# A search for a wanted Young's modulus among crystals that contain sodium

The task is to find, among 13 crystals that contain sodium, a crystal with a Young's modulus of 55.5 GPa. The tolerance is 2.0 GPa. The calculations use PET-MAD-S 1.6+D3(BJ) in UPET, one candidate at a time.

The formation energy of every candidate is known from earlier calculations. It is shown below.

```
candidate	structure	formation energy (eV/atom)
NaBiS2	Cmmm	-0.9741
Na3LiH4	Pm-3m	-0.2977
NaYF4	R-3m	-4.0001
Na8SeS3	Pm-3m	-1.3406
Na4SeS	Pmmn	-1.3240
Na2LiF3	Immm	-3.0468
NaGaTeS	R3m	-0.8712
NaAsF4	R-3m	-2.3241
Na8Se3S	Pm-3m	-1.3104
Na3Li3I2Cl4	P2/m	-1.9402
NaCdF3	cubic perovskite	-2.5052
NaAgCl2	P4/mmm	-1.4218
NaHgSb	P6_3/mmc	-0.2924
```

Earlier results for crystals that contain sodium show a pattern. Those with a higher formation energy mostly have a lower Young's modulus. This guides our choice among them.

Na4SeS is the first candidate. It gives a Young's modulus of 44.3 GPa.

Since the result is too low, the next candidate has a lower formation energy. It is Na3Li3I2Cl4, whose formation energy is -1.9402 eV/atom. The calculation gives 40.2 GPa.

The result for Na3Li3I2Cl4 moved away from the target. This goes against the rule of thumb. So the formation energy is not all that counts. The search goes on. Since the result is too low, the next candidate has a lower formation energy. It is NaCdF3, whose formation energy is -2.5052 eV/atom. The calculation gives 59.8 GPa.

The last two results define a straight line. That line reaches the target at a formation energy of about -2.3812 eV/atom. Of the candidates left, NaAsF4 is nearest (-2.3241 eV/atom). It yields 56.4 GPa.

This crystal meets the target within the tolerance. No further candidates are needed.